# Screening crystals that contain silicon by band gap

There are 14 crystals that contain silicon to choose from, and the one wanted has a band gap of 6.195 eV, to within 0.200 eV. Its band gap is found by calculations with LDA in ABINIT 10.8.3, done for one candidate after another.

The formation energy of each candidate is already known from earlier calculations and is listed in the table below.

| candidate | formation energy (eV/atom) |
|---|---|
| CaZnSi2O6 (C2/c) | -3.0052 |
| CaMgSi2O6 (C2/c) | -3.3301 |
| VRuSi (half-Heusler) | -0.2507 |
| RuOs3Si4 (Im-3m) | -0.4727 |
| SiO2 (P4_12_12) | -3.1579 |
| Si5Ge (P3m1) | 0.0057 |
| Si3N4 (I-43d) | -1.4432 |
| Pd2Si (antifluorite) | -0.6643 |
| HfSiO4 (I-4m2) | -3.3758 |
| NiIrSi2 (P4mm) | -0.5523 |
| TaAlSiGeO8 (I-4m2) | -2.8671 |
| Si2CO6 (C2) | -2.5018 |
| Si2GeSnO8 (Cmmm) | -2.4874 |
| Ni2Si (I4/mmm) | -0.4580 |

For crystals that contain silicon, previous calculations suggest that a higher formation energy usually goes together with a smaller value of the band gap. The search made use of this trend.

The first calculation is for Si3N4 and gives 3.999 eV. The value is too low. The next choice is therefore Si2CO6, which has a lower formation energy of -2.5018 eV/atom, and its result is 6.312 eV. This is within the tolerance of the target, so this crystal is the one that was looked for.